We looked for the biaxial strain in the (001) plane at which the Fermi velocity of ZrNbCN (P4/mmm) comes to 7.57 ×10⁵ m/s, allowing a tolerance of 0.01 ×10⁵ m/s. Each run used PBE in FLEUR. Be aware that the structures were not relaxed with the same method. The relaxation was done earlier with PBEsol. Calculations are available only at the following settings: 0, +1.2, +2.4 and +3.6 %.

The search begins at 0 %, which gives 7.84 ×10⁵ m/s. The first run sat at one end of the available settings and its value came out too high. That leaves only the settings on one side, so the next run uses +2.4 %, which gives 7.72 ×10⁵ m/s. The last step went the right way but not far enough, so the next run is at +3.6 %, further on. It gives 7.57 ×10⁵ m/s. This is within the tolerance of the target, so the search stops here after three runs.

The table below lists every run described above, in the order in which they were made.

```
strain (%),mean Fermi velocity (×10⁵ m/s)
0,7.84
2.4,7.72
3.6,7.57
```